## Searching crystals of four elements for a target maximum zone-centre phonon frequency without LO shift

The task is to find, among 12 crystals of four elements, a crystal whose maximum zone-centre phonon frequency without LO shift is 884 cm⁻¹ within 20 cm⁻¹. Each candidate is calculated in turn with PET-OMat-S, using UPET.

Table: mean nearest-neighbour distance for each candidate, taken from earlier calculations.

```json
[
  {"candidate": "NiAg2Au4Pt (P4/mmm)", "mean nearest-neighbour distance (Å)": 2.79},
  {"candidate": "Si4Ge5Pb2C (P3m1)", "mean nearest-neighbour distance (Å)": 2.38},
  {"candidate": "Ni3CuAu2Sn6 (P-3m1)", "mean nearest-neighbour distance (Å)": 2.61},
  {"candidate": "ZnCu2PbSe4 (I-4)", "mean nearest-neighbour distance (Å)": 2.47},
  {"candidate": "Gd2Fe3Ru3Si4 (P2/m)", "mean nearest-neighbour distance (Å)": 2.49},
  {"candidate": "Zr3Ru2WSi3 (Amm2)", "mean nearest-neighbour distance (Å)": 2.59},
  {"candidate": "YbZrWO6 (P4mm)", "mean nearest-neighbour distance (Å)": 2.05},
  {"candidate": "Ni2Pd4SiGe2 (Pm)", "mean nearest-neighbour distance (Å)": 2.41},
  {"candidate": "GaCuAsCl (I2_12_12_1)", "mean nearest-neighbour distance (Å)": 2.41},
  {"candidate": "HfZnCu2S4 (I-4)", "mean nearest-neighbour distance (Å)": 2.34},
  {"candidate": "PtIrSiGe (P2_1/m)", "mean nearest-neighbour distance (Å)": 2.45},
  {"candidate": "Hf2Ti3Nb3Si8 (Pmm2)", "mean nearest-neighbour distance (Å)": 2.60}
]
```

Guide for the search: in earlier results for crystals of four elements, a larger mean nearest-neighbour distance mostly came with a lower maximum zone-centre phonon frequency without LO shift.

The calculation for Zr3Ru2WSi3, the first candidate, gives 395 cm⁻¹. Too low, so we move to a smaller mean nearest-neighbour distance. For HfZnCu2S4, with 2.34 Å, the result is 364 cm⁻¹. For HfZnCu2S4, the result lies further from the target than before. This shows that the mean nearest-neighbour distance does not determine everything. Being too low, this calls for a candidate with a mean nearest-neighbour distance that is smaller. YbZrWO6, at 2.05 Å, gives 872 cm⁻¹. Its value matches the target of 884 cm⁻¹ within the tolerance, so this is the crystal we were looking for.